Search for the biaxial strain in the (001) plane at which SrBiO3 (P2_1/c) reaches a target volume per atom

The target is a volume per atom of 16.191 Å³ for SrBiO3 (P2_1/c), with an accepted deviation of 0.060 Å³. The required biaxial strain in the (001) plane is found from a series of PBEsol calculations in VASP 6.6.1. No setting other than 0, +1.5, +3 and +4.5 % can be used in a run.

At 0 %, a value of 15.401 Å³ is obtained in the first run.
The next setting is +1.5 %, since the value so far is too low and stretching a crystal usually gives it more volume. The run with +1.5 % returns 15.695 Å³.
A linear estimate places the target at about +4.0 %. Since +4.5 % is the nearest setting available, the next run is made there, with a result of 16.325 Å³.
The target is enclosed by the runs at +1.5 % and +4.5 %. A setting between them, +3 %, is therefore chosen, and 16.002 Å³ is obtained.
A setting within the tolerance is not found. The results for the adjacent settings +3 % and +4.5 % lie on either side of the target of 16.191 Å³, each outside the tolerance. Of the two, +4.5 % is closer, at 16.325 Å³. The target is estimated to be reached at about +3.9 % by a straight line between them.

The table below lists each run described above, in the order of execution.

| strain (%) | volume per atom (Å³) |
|---|---|
| 0 | 15.401 |
| 1.5 | 15.695 |
| 4.5 | 16.325 |
| 3 | 16.002 |